Calculations with r2SCAN in the unnamed code were used to find at which strain along a shortest lattice vector under uniaxial stress the film height of V2O5 (single layer) came to 4.37 Å, within 0.01 Å. Calculations could be carried out only at -1.5, 0, +1.5 and +3 %.

The first run, at +1.5 %, gave 4.35 Å. Because the value was too low and the direction of change was not yet known, +3 % was tried next, with a result of 4.37 Å. This met the tolerance, and the search stopped after two runs.